Our task is to locate the biaxial strain in the (010) plane that brings the density of ZrNb3O8 (Cmmm) to 6.05 g/cm³, within 0.01 g/cm³, by means of SevenNet-l3i5 calculations in SevenNet 0.13.0. Runs may be carried out at 0, +1.2, +2.4 and +3.6 %, and at no other settings.

The first run, at 0 %, gives 6.35 g/cm³.
Because stretching a crystal usually lowers its density, a result that is too high tells us on which side of the current setting to look. The next run uses +2.4 % and yields 6.16 g/cm³.
A linear estimate from the last two results places the target near +3.8 %. We therefore run at +3.6 %, the nearest setting available, and obtain 6.05 g/cm³.
The result therefore meets the target within the tolerance. In total, three runs were needed.